Using PBEsol in VASP, we look through 10 crystals that contain aluminium one by one for a minimum optical phonon frequency of 57.2 cm⁻¹, within 5.0 cm⁻¹.

Earlier calculations provide the volume per atom for every candidate, shown here.

```
candidate         volume per atom (Å³)
Al2Co (P-3m1)                   13.315
Al3Ga2P5 (I-4m2)                20.328
AlInO3 (R32)                    10.591
TiAl2Ru3 (P-3m1)                13.499
NbAlCuPt (F-43m)                14.807
Al2InAuP4 (Pmm2)                21.608
AlIn3As4 (I-42m)                26.745
Al3BSb4 (Amm2)                  26.341
YScAl2O6 (P-3m1)                10.996
Al3CuRu (I4mm)                  13.512
```

Among crystals that contain aluminium, a larger volume per atom has mostly gone with a lower minimum optical phonon frequency in earlier results. We use this to choose the next candidate.

The search begins with AlInO3, giving 149.1 cm⁻¹. The result is too high. Choosing a larger volume per atom, we take Al2InAuP4, whose volume per atom is 21.608 Å³, and get 52.8 cm⁻¹. This is the crystal we were looking for, so the search ends here.